Calculations with HSE06@PBE, run in GPAW, can tell us at which biaxial strain in the (010) plane the band gap of AlGaInN3 (Cmc2_1) comes to 2.50 eV, within a tolerance of 0.01 eV. Before these calculations, each structure was relaxed with another method, PBEsol. It helps to keep in mind that the calculations cover just 0, +0.5, +1 and +1.5 %, and nothing beyond these settings.

At 0 %, the starting point, the result is 2.58 eV. The first run already used a setting at one end of the available range, and its result came out too high. That leaves only settings on one side to try, so the next run uses +0.5 %. It gives 2.56 eV. The direction was right and the step too small. At +1.5 %, further along, the result is 2.50 eV. With this, the target of 2.50 eV is met within the tolerance, and no further runs are needed.